Which of 10 crystals of three elements has a density of 4.7 g/cm³, within 0.1 g/cm³? We calculate the density for one candidate at a time with PET-OMat-S+D3(BJ) in UPET.

The mean atomic mass needs no new calculation. The values for all candidates are these:

\begin{tabular}{lrr}
\hline
candidate & structure & mean atomic mass (u) \\
\hline
Zr3Si3N8 & C2 & 33.57 \\
Sc5Ga2N7 & R-3m & 33.02 \\
InAgO2 & P6\_3/mmc & 63.67 \\
ScAgSe2 & P2\_12\_12\_1 & 77.69 \\
GaIn3S4 & Pm & 67.80 \\
Na3AlP2 & Ibam & 26.32 \\
As3PTe6 & Pm & 102.13 \\
W4Se5S3 & P3m1 & 102.20 \\
Si3Ge3N8 & R3 & 29.59 \\
Zr2Se3S & Cm & 75.24 \\
\hline
\end{tabular}

Within crystals of three elements, earlier results show the mean atomic masses and densities mostly rising together, with a higher mean atomic mass usually meaning a higher density. This is what guides our choice.

Starting with As3PTe6, we get 6.4 g/cm³. To bring the result down, we choose Zr2Se3S, whose mean atomic mass is lower at 75.24 u. The calculation gives 5.2 g/cm³. Drawing a straight line through the last two points, we expect the target at a mean atomic mass of roughly 64.04 u. InAgO2, with 63.67 u, is nearest among those left. Its result is 7.1 g/cm³. With InAgO2, the result went away from the target, contrary to the rule of thumb. Clearly the mean atomic mass is not the whole story, but we continue. To bring the result down, we choose Si3Ge3N8, whose mean atomic mass is lower at 29.59 u. The calculation gives 4.7 g/cm³. The value agrees with the target within the tolerance, and the search is complete after four runs.